The target is a volume per atom of 25.72 Å³ for SiGe2Pb (P3m1), within 0.02 Å³. We calculate with PBEsol in VASP to locate the strain along [11-20] under uniaxial stress that gives it. Runs are available at -2.25, -1.5, -0.75 and 0 % and at no other setting.

The search begins at 0 %, which gives 26.02 Å³. The value so far is too high. Since stretching a crystal usually gives it more volume, the search moves to -1.5 %, which gives 25.81 Å³. From the last two runs, a linear estimate puts the target at about -2.14 %. The run at -2.25 %, the nearest available setting, returns 25.71 Å³. This is within the tolerance, so the search ends.